The task is to find the biaxial strain in the (10-10) plane at which GaIn3Se4 (P3m1) has a volume per atom of 27.2 Å³, within 0.1 Å³. I use PBE+D3(BJ) calculations in the unnamed code for it. I can run the calculations at -2, -1, 0, +1 and +2 % and at no other settings.

At 0 %, the first run comes out at 28.0 Å³. So far the value comes out too high. I choose -2 % next because stretching a crystal usually gives it more volume, and it gives 27.2 Å³. This meets the target 27.2 Å³ within the tolerance, so no further runs are needed.